### Search over thickness of a film with (100) faces for the wanted electron affinity of SiO2 (rutile)

For SiO2 (rutile), we are looking for the thickness of a film with (100) faces that gives an electron affinity of 3.803 eV within 0.010 eV. Each run is an r2SCAN+rVV10 calculation in VASP 6.6.1. The crystal structures were relaxed beforehand with PBEsol. The available settings are 4.2, 6.3, 8.4 and 10.5 Å, and nothing in between can be run.

First up is the run at 4.2 Å, which gives 3.915 eV.

A value that is too high from the very end of the range narrows things down to one side. Our next run therefore used 6.3 Å, and it returned 3.796 eV. With that inside the tolerance, we can stop. The search used two runs altogether.